## Searching crystals that contain tungsten for a chosen formation energy

Here the task was to find, among 12 crystals that contain tungsten, a crystal with a formation energy of -0.949 eV/atom (tolerance 0.030 eV/atom). We worked through them one by one with PBE+D3(BJ) calculations in VASP.

The table below gave the mean nearest-neighbour distance for every candidate, taken from earlier calculations.

```
candidate,structure,mean nearest-neighbour distance (Å)
ReWS4,P-3m1,2.40
TaWSe2S2,P-3m1,2.48
Re2W2Se5S3,P3m1,2.46
In2W2SiP,Amm2,2.57
W3MoS8,Pmm2,2.40
TaWMoS6,Cm,2.41
TiWTeSe3,P3m1,2.58
NbWSe3S,P3m1,2.52
VWS4,P-3m1,2.37
WMoSe4,C2/m,2.53
WSnS4,P-6m2,2.50
W3MoTe6S2,Pm,2.59
```

Earlier work on crystals that contain tungsten had shown that a larger mean nearest-neighbour distance mostly meant a higher formation energy, so we chose accordingly.

1. Our first calculation was for WSnS4 and gave a formation energy of -0.483 eV/atom.
2. With the result above the target, we chose W3MoS8, which had a smaller mean nearest-neighbour distance at 2.40 Å, and got -0.963 eV/atom.

That matched the target of -0.949 eV/atom, and the search ended after two runs.